This section searches for the biaxial strain in the (001) plane at which ZrFe2Si2 (I4/mmm) has a strain normal to the plane of 2.66 %, within 0.30 %. The runs use PBEsol in Quantum ESPRESSO. The data set covers -2.4, -1.2, +1.2 and +2.4 % and no intermediate settings.

The search opens with a run at +2.4 %, which gives -2.39 %. So far the result is too low, and a crystal that is stretched in a plane usually gets thinner across it. This points to +1.2 % as the next setting. It gives -1.28 %. A linear estimate from the previous two runs gives about -3.1 %. Next comes -2.4 %, the nearest available setting, with 2.63 %. With the target of 2.66 % met within the tolerance, the search ends.

For reference, the runs described above appear in the following table in the sequence in which they were performed.

```
strain (%)	normal strain (%)
2.4	-2.39
1.2	-1.28
-2.4	2.63
```